The search covers 12 crystals that contain titanium, with the goal of a density of 7.2 g/cm³ within 0.2 g/cm³. One candidate at a time is calculated with r2SCAN, run in the unnamed code. The table below gives the known mean atomic mass of every candidate.

| candidate | structure | mean atomic mass (u) |
|---|---|---|
| Hf3TiN4 | Pmmm | 79.92 |
| SrTi2PbO6 | Pmn2_1 | 48.65 |
| Ba2HfTiO6 | P4mm | 59.70 |
| TiNbO4 | P-4m2 | 34.13 |
| ZrTi5 | P-62m | 55.09 |
| Ti4Pt3RuSi8 | Pm | 68.90 |
| ZrTiMo2Si8 | Pm | 46.31 |
| ZrHf2TiO8 | R3m | 52.01 |
| BaCaTiRuO6 | Pmmm | 42.23 |
| HfTiC | R3m | 79.46 |
| Ti2CN | P-6m2 | 30.44 |
| TiTaSi2Ge2 | F222 | 71.71 |

The search is guided by a trend seen in earlier results for crystals that contain titanium, where a higher mean atomic mass mostly comes with a higher density.

We begin with TiNbO4, for which the calculation gives 5.5 g/cm³. The value is below the target. The next candidate therefore has a higher mean atomic mass: SrTi2PbO6, at 48.65 u, gives 6.6 g/cm³. Joining the last two results with a straight line points to a mean atomic mass of about 56.57 u. Among those still untried, ZrTi5 (55.09 u) is nearest, and its result is 5.0 g/cm³. The result for ZrTi5 moved away from the target, contrary to the rule of thumb, so the mean atomic mass is evidently not all that counts. The search continues. Since the last result is too low, TiTaSi2Ge2 is chosen next for its higher mean atomic mass of 71.71 u. The calculation gives 7.9 g/cm³. A straight line through the last two results puts the target at a mean atomic mass of about 67.70 u. Of the crystals left, Ti4Pt3RuSi8 comes nearest (68.90 u), and it gives 7.4 g/cm³. The value of 7.4 g/cm³ for Ti4Pt3RuSi8 satisfies the target of 7.2 g/cm³, and the search is complete after five runs.